At which number of layers does the electron affinity of MoSe2 (P6_3/mmc) reach 4.08 eV, within 0.02 eV? We answer this with PBE+D3(BJ) calculations in GPAW. The choice of setting is limited to 1, 2, 3 and 4 layers.

A first calculation at 1 layer yields 3.74 eV.
The search started at an end of the range. That result is too low. The remaining settings all lie on one side. We run 2 layers next and obtain 3.96 eV.
The step helped but was not enough. A run further on, at 4 layers, gives 4.09 eV.
The target is met within the tolerance, and the search is complete.

Runs, in the order they were made:

| layers | electron affinity (eV) |
|---|---|
| 1 | 3.74 |
| 2 | 3.96 |
| 4 | 4.09 |